The aim is to find the strain along [0001] under uniaxial stress at which Hf4Ti3N7 (R-3m) attains a volume per atom of 10.919 Å³ (tolerance 0.010 Å³). Calculations with r2SCAN in the unnamed plane-wave code are used to answer this. Calculations are available only at the following settings: 0, +1.5, +3 and +4.5 %.

The search begins at +3 %, which gives 10.879 Å³.

At this stage the result is too low. It is known that stretching a crystal usually gives it more volume. The search therefore moves to +4.5 %, where the value is 10.952 Å³.

The results for the adjacent settings +3 % and +4.5 % enclose the target of 10.919 Å³, yet both lie outside the tolerance. The search thus ends without a match. The better of the two is +4.5 %, at 10.952 Å³. Linear interpolation between the results indicates a crossing at about +3.8 %.